### Looking through crystals that contain strontium for a set value of minimum direct gap

Which of these 12 crystals that contain strontium reaches a minimum direct gap of 2.1 eV, within 0.2 eV? We find out by running HSE06 in VASP on one candidate after another. Before these calculations, the crystal structures were relaxed with a different method, r2SCAN. The mean atomic mass is already known for every candidate, as listed below.

| candidate | mean atomic mass (u) |
|---|---|
| SrSbH (R3m) | 70 |
| SrZrO3 (cubic perovskite) | 45 |
| SrPt2PbO6 (P-6m2) | 78 |
| Sr2ScNbO6 (P4/mmm) | 41 |
| Sr3SiO (Pm-3m) | 61 |
| SrTiBi2O6 (R32) | 65 |
| SrHF (P4/nmm) | 36 |
| Cs5Sr2Bi3 (I4/mmm) | 147 |
| Sr3HfSnO7 (I4mm) | 56 |
| BaSrSn (half-Heusler) | 115 |
| SrAg2Se2 (P-3m1) | 92 |
| BaSrHf2O6 (P4/mmm) | 68 |

For crystals that contain strontium, earlier results suggest a simple rule: a higher mean atomic mass mostly means a smaller minimum direct gap. We follow it here.

The first candidate is SrHF, and its minimum direct gap comes out as 4.0 eV. Above the target, so we choose SrSbH, whose mean atomic mass of 70 u is higher, and obtain 2.2 eV. This crystal meets the target, and we stop after two runs.